Calculations with VASP at the rev-vdW-DF2 level are employed to determine the strain along [11-20] under uniaxial stress at which the volume per atom of TaPt2Se4S2 (P3m1) equals 21.178 Å³ within 0.004 Å³. Only the settings -1, 0, +1 and +2 % are accessible to the calculations, which restricts the comparison to these points.

The opening run is made at 0 % and returns 21.126 Å³. The result so far was too low, and since stretching a crystal usually gives it more volume, the next run used +2 %, which gave 21.180 Å³. This value is within the tolerance of the target, so no further runs were needed, and the search was complete after two runs. Between the calculated settings, exactly 21.178 Å³ would correspond to roughly +1.93 %.